# Adjusting share of N replaced by As to reach a specified transverse speed of sound in BN (zinc blende)

Target: a transverse speed of sound of 5.23 km/s (tolerance 0.09 km/s) for BN (zinc blende), to be reached by adjusting the share of N replaced by As. Method LDA, code VASP. Runs are possible at 0, 25, 50, 75 and 100 % only.

The first run, at 25 %, gives 7.48 km/s.

Since one run cannot show the direction, and the value is above the target, the next run is at 50 %. It yields 6.09 km/s.

From the last two runs, a linear estimate gives roughly 65 %. The closest setting that can be used is 75 %. It yields 5.43 km/s.

Moving further the same way, to 100 %, gives 4.98 km/s.

No setting meets the tolerance. 75 % and 100 % are neighbours and bracket the target of 5.23 km/s, but neither result is close enough. The closest is 75 %, with 5.43 km/s. Linear interpolation between the two reaches 5.23 km/s at about 86 %.